SiGe5N8 (R-3m): finding the strain along [1-100] under uniaxial stress that gives a target minimum direct gap

The aim was a minimum direct gap of 2.610 eV for SiGe5N8 (R-3m), within 0.020 eV, by varying the strain along [1-100] under uniaxial stress. Calculations used r2SCAN in VASP. Only -3.6, -2.4, -1.2 and 0 % are available as settings for the runs.

The first run, at 0 %, gives 2.687 eV.

The result of the first run was too high. That run used a setting at the end of the range, so only one side was left to search. With -2.4 %, the value was 2.476 eV.

The linear estimate is -0.9 %. The nearest setting we can use is -1.2 %. It gives 2.599 eV.

This meets the target within the tolerance. The search required three runs.